We sought, among 14 crystals of space group R3m that contain phosphorus, a crystal with a band gap of 1.82 eV to within 0.07 eV. Candidates were calculated one after another with r2SCAN+D4 using the unnamed plane-wave code.

As a starting point, the table below lists the volume per atom of each candidate as obtained in earlier calculations.

| candidate | volume per atom (Å³) |
|---|---|
| Al5As2P3 | 21.25 |
| In2AsP | 26.82 |
| GaAlP2 | 20.21 |
| AlIn3As2P2 | 25.41 |
| Ga2AsP | 21.21 |
| Cd2PCl | 27.52 |
| AgBiPI | 26.84 |
| In7As6P | 27.81 |
| In5As2P3 | 26.56 |
| Al2Ga3As4P | 22.05 |
| Al4SbAs2P | 23.57 |
| In5Sb2P3 | 29.04 |
| Ga2In5P7 | 23.93 |
| Ga5SbAsP3 | 22.08 |

The choice of candidates was guided by earlier results for crystals of space group R3m that contain phosphorus, in which a larger volume per atom mostly goes with a smaller band gap. For Ga2AsP, the first candidate, the calculation yields 1.53 eV. The value lies below the target. The next candidate, GaAlP2, has a smaller volume per atom of 20.21 Å³ and gives 1.87 eV. This agrees with the target of 1.82 eV within the tolerance, so this crystal is the one sought, identified after two runs.